The task is to find, among 14 crystals of space group Fm-3m, a crystal with a formation energy of -0.50 eV/atom, within 0.10 eV/atom. We calculate the formation energy for one candidate after another, with PBE in VASP 6.6.1.

Below, the candidates are listed with their mean atomic mass, which we know beforehand.

| candidate | mean atomic mass (u) |
|---|---|
| Rb2NiF6 | 38.18 |
| Na2NiF6 | 24.30 |
| Sr2TiNbO6 | 41.20 |
| Zr6In16Co6Rh | 97.96 |
| Ti3Co20C6 | 48.08 |
| Co22B6Sb | 51.14 |
| Y2AlFeO6 | 35.66 |
| WPb3S6 | 99.78 |
| K2NiF6 | 27.88 |
| V6Ni16P7 | 50.40 |
| V6Al16Pb7 | 75.44 |
| Fe3Sn | 71.56 |
| Tm2Mn21B6 | 53.67 |
| Sr2LiReO6 | 46.44 |

Earlier results for crystals of space group Fm-3m show that those with a higher mean atomic mass mostly have a higher formation energy. We use this to guide the choice of candidates.

Our starting candidate is Na2NiF6. Its formation energy turns out to be -2.10 eV/atom.

This is too low, so we turn to a crystal with a higher mean atomic mass: Co22B6Sb, whose mean atomic mass is 51.14 u. It gives -0.10 eV/atom.

From a linear estimate based on the last two runs, the target should lie at a mean atomic mass near 45.77 u. The closest candidate left is Sr2LiReO6, with 46.44 u. Its result is -2.33 eV/atom.

The last two results give a linear estimate. The target should lie at a mean atomic mass of about 50.30 u. Among those left, V6Ni16P7 is closest at 50.40 u. It yields -0.47 eV/atom.

This is close enough to the target, so we have found the crystal in question.